For 12 crystals with the antifluorite structure, the Fermi velocity is not yet known. The crystal that reaches 5.6 ×10⁵ m/s, within 0.2 ×10⁵ m/s, is located by calculating the candidates successively with LDA in VASP. Previous calculations have established the mean nearest-neighbour distance of all candidates. The values are collected in the table that follows.

```
candidate  mean nearest-neighbour distance (Å)
In2Au                                    2.802
Mg2Ni                                    2.595
Hg2Sn                                    2.950
Cd2Si                                    2.730
Ga2Au                                    2.610
Mg2Zn                                    2.729
Zn2Si                                    2.495
Mg2Sb                                    2.940
Al2Au                                    2.584
Al2Ru                                    2.501
V2Co                                     2.349
Pd2Si                                    2.435
```

The selection is guided by a trend found earlier for crystals with the antifluorite structure: those with a larger mean nearest-neighbour distance tend to have a higher Fermi velocity. The first calculation concerns Mg2Sb, and the result is 7.8 ×10⁵ m/s. The value lies above the target. The search therefore turns to In2Au, whose mean nearest-neighbour distance of 2.802 Å is smaller, and obtains 11.5 ×10⁵ m/s. The outcome for In2Au departs from what the mean nearest-neighbour distance would suggest, moving away from the target. With this in mind, the search is continued. Being too high, this result points to a crystal with a smaller mean nearest-neighbour distance. The choice falls on Pd2Si (2.435 Å), which yields 5.6 ×10⁵ m/s. This crystal is the one sought, and the search concludes after three runs.